## Adjusting strain along [11-20] under uniaxial stress to reach a chosen density in WMoS4 (P-6m2)

The density of WMoS4 (P-6m2) should come to 6.23 g/cm³ (tolerance 0.01 g/cm³). The strain along [11-20] under uniaxial stress is varied, and each setting is calculated with rev-vdW-DF2 in VASP 6.6.1. The available settings are 0, +1, +2 and +3 %, and no others can be run.

At 0 % the result is 6.30 g/cm³. Current value too high. As stretching a crystal usually lowers its density, +1 % is the setting to try now. It gives 6.27 g/cm³.

Straight-line estimate: +2.3 %. The run at +2 %, nearest to it, yields 6.23 g/cm³. That is within the tolerance of the target, so the search stops here.